The question was at which biaxial strain in the (001) plane the density of ZnSnAs2 (I-42d) would reach 5.43 g/cm³, within 0.01 g/cm³, and we answered it with PET-MAD-S 1.6 calculations in UPET. Only the settings -1, -0.5, 0, +0.5 and +1 % are admissible for the calculations.

To begin with we ran at 0 %, and the result was 5.48 g/cm³. Since stretching a crystal usually lowers its density, and our value was too high, we went to +0.5 % next. It came out at 5.45 g/cm³.

From the last two runs, a linear estimate gave about +0.83 %. We could not run exactly there, so we took +1 % and got 5.42 g/cm³. That landed within the tolerance, which ended the search.

The table below lists every run described above, in the order they were made.

| strain (%) | density (g/cm³) |
|---|---|
| 0 | 5.48 |
| 0.5 | 5.45 |
| 1 | 5.42 |